# Screening films with (110) faces by band gap

Target: a band gap of 3.645 eV, within 0.100 eV, among 9 films with (110) faces. Candidates were calculated one by one with r2SCAN+D3(BJ) in the unnamed plane-wave code. The mean nearest-neighbour distance of each candidate is already known from earlier calculations:

| candidate | crystal structure | film | mean nearest-neighbour distance (Å) |
|---|---|---|---|
| ZnCN2(110) | I-42d | 9.3 Å | 1.3923 |
| Ti4Al5Ag(110) | P4/mmm | 8.0 Å | 2.7537 |
| Mg2V2O7(110) | C2/m | 5.0 Å | 1.7588 |
| AuO(110) | P2_1/c | 10.9 Å | 2.0085 |
| Hf2InPt2Sb(110) | I-42d | 8.9 Å | 2.6784 |
| ZnO(110) | P4_2/mnm | 5.9 Å | 1.8675 |
| BeSnP2(110) | I-42d | 9.5 Å | 2.2351 |
| MgHgTe2(110) | I-42d | 13.7 Å | 2.7634 |
| CdF2(110) | fluorite | 9.5 Å | 2.2854 |

The choice is guided by earlier results for films with (110) faces: in these, a larger mean nearest-neighbour distance usually comes with a smaller band gap.

Starting with Mg2V2O7(110), we obtain 3.182 eV.

The value is too low, so the next candidate, ZnCN2(110), has a smaller mean nearest-neighbour distance (1.3923 Å). It yields 3.607 eV.

That identifies the crystal sought, and no further candidates are needed.